# Target surface energy among films that contain magnesium

Among 12 films that contain magnesium, we look for one with a surface energy of 0.98 J/m² within 0.03 J/m². The surface energy is calculated for one candidate at a time with PET-OMAD-S in UPET. Earlier calculations provide the mean nearest-neighbour distance for every candidate. The following table collects these values.

\begin{tabular}{lrrr}
\hline
candidate & crystal structure & film & mean nearest-neighbour distance (Å) \\
\hline
Mg2ZnO3(001) & C2/m & 17.0 Å & 2.06 \\
MgTe(10-10) & wurtzite & 4.0 Å & 2.72 \\
Mg3ZnS4(11-20) & R-3m & 7.3 Å & 2.39 \\
MgSnSeS(11-20) & R3m & 7.8 Å & 2.52 \\
Mg3Au(0001) & P6\_3/mmc & 17.2 Å & 2.73 \\
MgPb3(11-20) & P-6m2 & 7.0 Å & 3.09 \\
Sr5Mg(10-10) & R32 & 8.1 Å & 3.56 \\
Mg2ZnPd(110) & P4/mmm & 4.5 Å & 2.70 \\
MgO(001) & rock salt & 12.8 Å & 2.10 \\
MgS2(11-20) & R-3m & 4.0 Å & 2.20 \\
Mg2Sn2As3(11-20) & R3m & 4.0 Å & 2.70 \\
MgCd3Te2S2(11-20) & R3m & 4.3 Å & 2.54 \\
\hline
\end{tabular}

Earlier results are available for films that contain magnesium. They show that the surface energy mostly falls as the mean nearest-neighbour distance rises, so a larger mean nearest-neighbour distance points to a lower surface energy. This guides the selection.

1. The search starts with MgPb3(11-20), which gives 0.39 J/m².
2. The result is below the target. A smaller mean nearest-neighbour distance is chosen next: Mg3ZnS4(11-20), with 2.39 Å, which gives 0.79 J/m².
3. A linear estimate gives a mean nearest-neighbour distance of about 2.06 Å. Among the remaining candidates, Mg2ZnO3(001) comes closest at 2.06 Å. It gives 1.40 J/m².
4. A linear estimate from the last two results places the target near a mean nearest-neighbour distance of 2.29 Å. The closest remaining candidate is MgS2(11-20), at 2.20 Å, which gives 0.54 J/m².
5. From a straight line through the last two results, the target lies at a mean nearest-neighbour distance of about 2.13 Å. The next candidate is MgO(001), with 2.10 Å. Its result is 0.96 J/m².

The result agrees with the target of 0.98 J/m² within the tolerance. This crystal is the one looked for.